Using PBEsol in the unnamed code, I search for the share of Ga replaced by Al that gives GaN (zinc blende) a volume per atom of 10.90 Å³, with a tolerance of 0.04 Å³. Calculations can be run at 0, 25, 50, 75 and 100 %, but not at values in between or beyond these.

Starting at 100 %, I get 10.49 Å³.

Because the first run, at the end of the range, gave a value that was too low, I could only move in one direction. I chose 75 % and obtained 10.70 Å³.

The straight line through the last two results crosses the target at about 51 %. At the nearest setting, 50 %, I get 10.92 Å³.

With that, the target is met and no further runs are needed.